Screening of crystals of 5 elements for band gap

This memo describes a search among 10 crystals of 5 elements for one with a band gap of 5.2 eV, within 0.1 eV. Candidates are calculated one by one with r2SCAN+D3(BJ) in GPAW 26.7.0. All crystal structures had been relaxed with PBE before the present calculations were made.

The mean atomic masses of the candidates are known beforehand and are tabulated below.

```
candidate	mean atomic mass (u)
Al2In2SbAs2P (Pm)	73.3
AlGaIn4As2P4 (Cm)	69.1
Al3Ga3Sb3AsP2 (P31m)	66.0
BaNaSrLiH6 (F-43m)	26.1
Ba3Na2SrLi2H12 (P-4m2)	28.6
NaCu2AuHg2I8 (F222)	126.0
Li8H6BrClO6 (Pm)	12.4
BaSrCuTeO2 (P4mm)	74.7
BaNa2Sr3Li2H12 (P-4m2)	23.6
AlGaIn2Sb2As2 (Pm)	90.0
```

For crystals of 5 elements, earlier results indicate that the band gap is mostly smaller where the mean atomic mass is higher. This trend is used to select the next candidate.

The search begins with Ba3Na2SrLi2H12. Its band gap is calculated as 2.4 eV. To raise the result, the next crystal has a lower mean atomic mass: BaNa2Sr3Li2H12, at 23.6 u. Its calculation gives 2.2 eV. Contrary to the rule of thumb, the result for BaNa2Sr3Li2H12 is further from the target than before. This shows that the mean atomic mass is not all that matters, and the search goes on. To raise the result, the next crystal has a lower mean atomic mass: Li8H6BrClO6, at 12.4 u. Its calculation gives 5.2 eV. This is the crystal that was sought, and the search ends.